# The Fermi velocity of crystals that contain potassium: a screening study

PBE calculations in VASP 6.6.1, done one candidate at a time, are used to find which of 10 crystals that contain potassium has a Fermi velocity within 0.20 ×10⁵ m/s of 6.06 ×10⁵ m/s. The table below gives the volume per atom for each candidate, taken from earlier calculations.

| candidate | structure | volume per atom (Å³) |
|---|---|---|
| KTiS2 | R-3m | 21.1 |
| KInRh | half-Heusler | 26.6 |
| KDyS2 | R-3m | 26.3 |
| KTiTeO | Pmm2 | 27.6 |
| K2InTl | F-43m | 34.6 |
| KInCu | half-Heusler | 30.2 |
| KTiSeO | Pmm2 | 24.3 |
| KInPt | half-Heusler | 28.4 |
| KTiSO | Pmm2 | 22.4 |
| KCuF2 | P4/mmm | 15.9 |

The choice is guided by earlier results for crystals that contain potassium, in which a larger volume per atom mostly goes with a higher Fermi velocity.

1. We start with KInRh, which gives 4.33 ×10⁵ m/s.
2. The result is too low. Going to a larger volume per atom leads us to KInCu (volume per atom 30.2 Å³), with a result of 6.16 ×10⁵ m/s.

This crystal meets the target within the tolerance, and no further candidates need to be checked.